### Setting the film height of In2SeS (single layer) through the biaxial strain in its plane

We want to know at which biaxial strain in its plane the film height of In2SeS (single layer) comes to 5.439 Å, give or take 0.010 Å. The calculations were done with PBE in CP2K. Keep in mind that we can run it at -1.5, 0, +1.5 and +3 %, and at no other setting.

I started at 0 %, which gave 5.501 Å. That is too high, and from one run alone it isn't clear which way to go, so the second run was at +3 %. It gave 5.367 Å. A straight line through the last two runs reaches the target at about +1.4 %. The nearest setting available is +1.5 %, which gave 5.434 Å. This result is close enough to 5.439 Å, so no further runs are needed. The search took three runs in total.